A screen of films that contain cadmium for a given ionisation energy

This record asks which of 13 films that contain cadmium has an ionisation energy of 6.639 eV, to within 0.060 eV. The ionisation energy is calculated for one candidate at a time with r2SCAN in VASP 6.6.1.

For each candidate, the band gap is already known from earlier calculations and is given here.

| candidate | crystal structure | film | band gap (eV) |
|---|---|---|---|
| MgCd2S3(100) | Pmn2_1 | 6.1 Å | 2.648 |
| Zn2CdHg3Se3S3(10-10) | P31m | 12.4 Å | 1.329 |
| InCdSbS(11-20) | R3m | 6.6 Å | 1.435 |
| CsCdBr3(10-10) | P6_3/mmc | 19.8 Å | 3.656 |
| MgCdSeS(11-20) | P3m1 | 6.2 Å | 2.771 |
| ZnBeCdSe3(11-20) | P3m1 | 5.9 Å | 2.473 |
| ZnCdTe2(100) | Pmn2_1 | 6.8 Å | 2.390 |
| CdGeAs2(110) | I-42d | 8.6 Å | 0.807 |
| CdHClO(11-20) | P6_3mc | 3.7 Å | 4.019 |
| Cd5Te4Se(100) | I-4m2 | 6.8 Å | 1.682 |
| Zn2CdS3(100) | Cmc2_1 | 5.9 Å | 3.107 |
| CdP2(010) | Pna2_1 | 11.0 Å | 1.092 |
| CdBiS2Br(010) | C2/m | 4.0 Å | 2.714 |

Among films that contain cadmium, a larger band gap has mostly gone with a higher ionisation energy in earlier results. The search used this as a guide.

The first candidate is MgCd2S3(100), with an ionisation energy of 6.257 eV.

To bring the value up, a candidate with a larger band gap is needed. Zn2CdS3(100), whose band gap is 3.107 eV, gives 6.656 eV.

This crystal meets the target within the tolerance, and the search finished after two runs.